The aim was to find the strain along [111] under uniaxial stress at which LiAl (Fd-3m) has a uniaxial stress of -1.846 GPa, to within 0.400 GPa, using PBE+D4 calculations in CP2K. The available runs are restricted to -3, -1.5, +1.5 and +3 %, and intermediate settings were not computed.

At -3 %, the starting point, the result is -4.320 GPa.

The value so far is too low, and since more stretching needs more tensile stress, the next run moved to -1.5 %, which gave -1.980 GPa.

That is close enough to the target, -1.846 GPa, and the search stops here after two runs.